# Searching antimony-doped crystals for a given change in volume per atom

Here 10 antimony-doped crystals are searched for a change in volume per atom of 1.35 %, within 0.20 %. PBE runs in CP2K take them one after another. Below, the distance to the site's neighbours of each candidate, taken from earlier calculations.

| candidate | crystal structure | defect | mean distance to neighbours (Å) |
|---|---|---|---|
| Sn3Te2Se | P-3m1 | Sb-doped, −0.75% biaxial strain in the (0001) plane, cell of 24 atoms | 3.0770 |
| HfTiSn2S8 | C2/m | Sb-doped, cell of 24 atoms | 2.6272 |
| HgCdSe2 | P-4m2 | Sb-doped, +0.5% biaxial strain in the (001) plane, cell of 32 atoms | 2.8260 |
| SiGe | zinc blende | Sb-doped, cell of 32 atoms | 2.6107 |
| Bi2SeO2 | I4/mmm | Sb-doped, cell of 25 atoms | 3.6463 |
| SiGe5 | Imm2 | Sb-doped, +1% biaxial strain in the (001) plane, cell of 30 atoms | 2.6564 |
| CdF2 | fluorite | Sb-doped, cell of 24 atoms | 2.3527 |
| PbTe | rock salt | Sb-doped, cell of 32 atoms | 3.2159 |
| YPtBi | half-Heusler | Sb-doped, cell of 24 atoms | 2.8745 |
| NaPN2 | I-42d | Sb-doped, cell of 32 atoms | 1.9905 |

The choice rests on earlier results for antimony-doped crystals. There, the change in volume per atom is mostly smaller where the distance to the site's neighbours is larger. To begin, Sb-doped CdF2 was calculated. It gives 3.47 %. Above target, so Sb-doped SiGe5 is chosen for its larger distance to the site's neighbours of 2.6564 Å. It yields 1.69 %. To bring the value down, the next candidate has a larger distance to the site's neighbours: Sb-doped HgCdSe2 (2.8260 Å). It returns 1.26 %. That matches 1.35 % within the tolerance, so this is the crystal.